There are 11 crystals of three elements to choose from, and the one wanted has a formation energy of -1.5183 eV/atom, to within 0.0800 eV/atom. Its formation energy is found by calculations with PBE in VASP 6.6.1, done for one candidate after another.

The table below lists the known mean atomic mass for each of the candidates.

```
candidate            mean atomic mass (u)
CaCrO4 (I4_1/amd)                    26.0
YSc2N3 (Pmmm)                        36.8
DyGa3Ni (Cmcm)                       86.1
Ag2BrCl (P4/nmm)                     82.8
MgZnO2 (Pmn2_1)                      30.4
Mg3Cd5Te8 (Pm)                      103.5
PrFe4Sb2 (P4_2/mnm)                  86.8
NaAg4Br5 (C2/m)                      85.4
Sr2CuS3 (P-6)                        55.8
Ga4InBi5 (R3m)                      143.9
Al2CuAg (Imm2)                       56.3
```

The choice of candidates was guided by a trend seen in earlier results for crystals of three elements: those with a higher mean atomic mass mostly have a higher formation energy.

The search starts with MgZnO2, which gives -2.0549 eV/atom. Since the result is below the target, a crystal with a higher mean atomic mass is chosen next. This is Sr2CuS3, whose mean atomic mass is 55.8 u, and it gives -1.0953 eV/atom. The last two results give a straight line. The target lies at a mean atomic mass of about 44.6 u. Of the candidates left, YSc2N3 is closest (36.8 u). It gives -1.7912 eV/atom. Since no untried candidate has a mean atomic mass between 36.8 u and 55.8 u, which is where the results and the search rule place the wanted crystal, the search ends without a result. YSc2N3 came closest, with -1.7912 eV/atom.